Choosing among lead vacancies to match a set defect formation energy

We want to find, among 11 lead vacancies, one with a defect formation energy of 1.266 eV, give or take 0.080 eV. Candidates are calculated one after another with PET-OMAD-S in UPET 0.3.1. Earlier calculations provide the outward shift of the neighbours for every candidate, shown here.

| candidate | crystal structure | defect | mean outward shift of neighbours (Å) |
|---|---|---|---|
| Pb4TeSeS2 | P2/m | Pb vacancy (next to 3 S, 1 Se and 2 Te), cell of 31 atoms | -0.013 |
| ZrTi2Pb3O9 | Pm | Pb vacancy (6-fold site), cell of 29 atoms | 0.248 |
| SnPbTeSe | R3m | Pb vacancy, cell of 27 atoms | 0.037 |
| Ge7Pb | P3m1 | Pb vacancy, cell of 31 atoms | -0.673 |
| SnPb6Se7 | I4/mmm | Pb vacancy (site 2 of 3), cell of 27 atoms | 0.018 |
| SnPb3Se4 | Pm-3m | Pb vacancy, cell of 31 atoms | -0.004 |
| Y5Pb3 | P6_3/mcm | Pb vacancy, cell of 31 atoms | -0.022 |
| Pb3TeSe2 | Immm | Pb vacancy (site 2 of 2), cell of 29 atoms | -0.007 |
| PdPb2 | I4/mcm | Pb vacancy, cell of 23 atoms | -0.033 |
| Pb2TeSe | P4mm | Pb vacancy (next to 2 Se and 4 Te), cell of 31 atoms | -0.016 |
| Li2InPb | P4/mmm | Pb vacancy, cell of 31 atoms | -0.065 |

The choice is guided by earlier results for lead vacancies, in which candidates with a larger outward shift of the neighbours mostly have a higher defect formation energy. The first candidate is the Pb vacancy in Ge7Pb, and its defect formation energy comes out as 0.330 eV. The value falls short of the target, which points to a larger outward shift of the neighbours. The next candidate is the Pb vacancy in Li2InPb, with -0.065 Å, giving 0.789 eV. Too low, then, so we look for a larger outward shift of the neighbours and pick the Pb vacancy in SnPbTeSe (0.037 Å). The result is 1.056 eV. The result is too low. Choosing a larger outward shift of the neighbours, we take the Pb vacancy in ZrTi2Pb3O9, whose outward shift of the neighbours is 0.248 Å, and get 3.869 eV. We have stopped the search here. The closest value we found was 1.056 eV, for the Pb vacancy in SnPbTeSe, whereas the results to date and the guiding rule put the outward shift of the neighbours of the wanted crystal between 0.037 Å and 0.248 Å. None of the candidates not yet tried lies within that window.